Problem: determine the thickness of a film with (110) faces that gives AlAgSe2 (I-42d) a mean nearest-neighbour distance of 2.4189 Å ± 0.0010 Å. Method: PET-MAD-S 1.6, as run in UPET. Calculations are available only at the following settings: 4.3, 6.4, 8.5 and 10.7 Å.

Starting at 4.3 Å, the calculation gives 2.3899 Å.

An extreme setting was used first, and the value it produced is below the target. Because no setting lies further out, the search proceeds inward to 8.5 Å, which gives 2.4114 Å.

The last step went in the right direction but not far enough. The next run is at 10.7 Å, further on, and gives 2.4188 Å.

Since this value is within the tolerance, no further run is needed. In total, the search took three runs.